We look for a crystal with a minimum direct gap of 4.2 eV, within 0.2 eV, among 12 crystals of two elements, calculating one candidate after another with HSE06 in VASP. The crystal structures had already been relaxed with r2SCAN before these calculations were made. The table below gives the mean atomic mass, already known, for each of the candidates.

```
candidate        mean atomic mass (u)
Cr2O3 (R-3c)                    30.40
SnTe (P6_3/mmc)                123.16
SnS2 (Fd-3m)                    60.94
MgO2 (Pa-3)                     18.77
IrSb3 (Im-3)                   139.38
RuP2 (Pnnm)                     54.34
GaAs (wurtzite)                 72.32
AsF3 (Fm-3m)                    32.98
Ta2O5 (C2/m)                    63.13
GaN (NiAs type)                 41.87
Si5Ge (P3m1)                    35.51
SnC (wurtzite)                  65.36
```

The choice is guided by what earlier results show for crystals of two elements: those with a higher mean atomic mass mostly have a smaller minimum direct gap.

The search opens with Cr2O3, and the result is 4.6 eV. Since the value is above the target, a crystal with a higher mean atomic mass comes next. Si5Ge, whose mean atomic mass is 35.51 u, yields 2.2 eV. To bring the value up, the next choice has a lower mean atomic mass: AsF3, at 32.98 u, giving 4.2 eV. This is the crystal being sought, so the search ends here.